### Determination of the strain along [100] under uniaxial stress that yields a prescribed transverse strain in ZnGa2S4 (I-4)

At which strain along [100] under uniaxial stress does the transverse strain of ZnGa2S4 (I-4) come to −0.30 %, within 0.03 %? This is determined below with r2SCAN in VASP. The settings considered here are restricted to -1, -0.5, +0.5 and +1 %.

An initial run is made at −0.5 % and results in 0.16 %. It is known that a crystal that is stretched in one direction usually shrinks across it. With the current value too high, the calculation was therefore repeated at +1 %, which yielded −0.31 %. The target is thus reached within the tolerance, and the search was completed after two runs. Interpolated between the calculated points, exactly −0.30 % would be obtained at approximately +0.968 %.